Using PBEsol in GPAW, we search for the biaxial strain in the (0001) plane that brings the c-axis lattice thermal conductivity at 300 K of B (R-3m) to 172.2 W/(m K), accepting any result within 0.9 W/(m K). The setup allows runs at -3, -2, -1 and 0 % only, and nothing in between.

Our first calculation was done at 0 %. It gives 167.3 W/(m K). The first run already used the setting at the end of the range, and its value came out too low. Only settings on one side remain, so the next run used -2 %, which gave 178.8 W/(m K). Drawing a straight line through the last two results puts the target at roughly -0.9 %. The next run was therefore at -1 %, the nearest available setting, and gives 172.8 W/(m K). That result falls inside the tolerance, and the search ends after three runs.